Search over 14 single layers. Target electron affinity: 4.14 eV within 0.07 eV. Each candidate is a separate PBEsol+D3(BJ) calculation in GPAW. Geometry relaxation was done separately, using PBE+D3(BJ).

The band gap of each candidate is known from earlier calculations. The table below lists them.

```
candidate,band gap (eV)
PbI2,2.48
Bi4Sb2Te9,0.87
Bi2Te3,1.06
BiSbS3,0.71
LiBiCl4,2.79
ZnPS3,2.18
CdI2,2.57
InCuTe2,0.87
GeSn2Se6,0.31
Sb4Se3S3,0.53
SnSeS,0.91
Bi2Sb2Te3S3,0.75
Mg2BrCl3,5.78
SnSe2,0.72
```

Among single layers, a larger band gap mostly goes with a smaller electron affinity. This is known from earlier results. The search uses it to pick candidates. Candidate 1 is ZnPS3. The calculated electron affinity is 3.85 eV. The value is too low, so the search moves to a smaller band gap. Bi2Te3 has 1.06 eV, and its result is 4.19 eV. This is the crystal the search was for. The search ends.